# Finding a crystal with a given elastic constant C13 among crystals that contain antimony

Task: among 10 crystals that contain antimony, find one with an elastic constant C13 of 21 GPa, within 1 GPa. Each candidate is calculated in turn with PBE+D3(BJ) in the unnamed code. Each candidate has a known mean nearest-neighbour distance from earlier calculations. See the table.

```
candidate  structure  mean nearest-neighbour distance (Å)
Sb2TeSe         P3m1                                2.945
AgSbI4          P3m1                                3.048
BiSbS3           R3m                                2.737
BiSbSe2S         R3m                                2.811
Sb2Te3          R-3m                                3.034
BiSbTeSe2        R3m                                2.939
BiSbTe3          R3m                                3.062
SnSb2O6           R3                                2.047
ScSbTe2S         R3m                                2.793
Sb2Se3          R-3m                                2.836
```

We choose by mean nearest-neighbour distance. For crystals that contain antimony, a larger mean nearest-neighbour distance has mostly gone with a higher elastic constant C13. The first candidate is BiSbTe3. Its elastic constant C13 comes out as 28 GPa. That is too high. So a crystal with a smaller mean nearest-neighbour distance is next: BiSbS3, with 2.737 Å. It gives 21 GPa. This crystal matches the target. The search ends.